Using LDA in CP2K, we calculate the formation energy of 13 crystals that contain copper one at a time until one comes to -0.34 eV/atom, within 0.07 eV/atom. Before starting, we gather the mean nearest-neighbour distances of the candidates from earlier calculations, as shown in the table below.

| candidate | structure | mean nearest-neighbour distance (Å) |
|---|---|---|
| YInCu2O4 | C2/m | 1.9035 |
| Na4CuO3 | Cc | 2.0510 |
| LaCuAs2 | P4/nmm | 2.6860 |
| GaCuTeS | Cc | 2.3364 |
| AlGa2Cu3S6 | C2/m | 2.1850 |
| Cu2C | antifluorite | 2.1147 |
| MgCuO2 | P-6m2 | 1.9957 |
| AlInCu2O4 | C2/m | 1.8766 |
| ScIn3Cu4O8 | C2/m | 1.8963 |
| CuPSe | Pnma | 2.2208 |
| AlIn3Cu4O8 | C2/m | 1.8877 |
| CrCuIN | R3m | 2.0940 |
| CuSbS2 | P3m1 | 2.3287 |

Among crystals that contain copper, a larger mean nearest-neighbour distance has mostly gone together with a higher formation energy in earlier results. This helps us decide which candidate to try.

1. Na4CuO3 goes first, with a formation energy of -1.23 eV/atom.
2. The result is below the target, so we pick a crystal with a larger mean nearest-neighbour distance. CuSbS2, at 2.3287 Å, gives -0.13 eV/atom.
3. A straight line through the last two results puts the target at a mean nearest-neighbour distance of about 2.2757 Å. Of the candidates left, CuPSe comes nearest (2.2208 Å), and it gives -0.14 eV/atom.
4. That is too high, so next comes a crystal with a smaller mean nearest-neighbour distance: AlGa2Cu3S6, whose mean nearest-neighbour distance is 2.1850 Å. It gives -0.59 eV/atom.

No untried candidate has a mean nearest-neighbour distance between 2.1850 Å and 2.2208 Å, which is where the results so far and the search rule place the wanted crystal. The search therefore closes here, after four runs, with CuPSe's -0.14 eV/atom as the closest result.